The question is which of 9 crystals that contain niobium has a density of states near the Fermi level of 0.10 states/eV per atom, within 0.02 states/eV per atom. The density of states near the Fermi level is calculated with rMS-RPBEl in VASP, one candidate at a time. The volume per atom for each candidate, from earlier calculations:

```
candidate	structure	volume per atom (Å³)
NbSe	NiAs type	17.56
NbW	Cmmm	16.62
ZrNbN2	P4/mmm	11.39
NbAu2	P6/mmm	16.95
NbSi2	I4/mmm	14.66
NbTe	NiAs type	21.10
Nb2N	P-31m	13.42
NbS	NiAs type	15.45
NbN	WC type	10.86
```

The choice of candidates rests on earlier results for crystals that contain niobium: those with a larger volume per atom mostly have a higher density of states near the Fermi level. First candidate: Nb2N, giving 0.38 states/eV per atom. The result is above the target, so I took NbN, with a smaller volume per atom of 10.86 Å³. It gives 0.11 states/eV per atom. This is the crystal I was looking for, so the search ends here.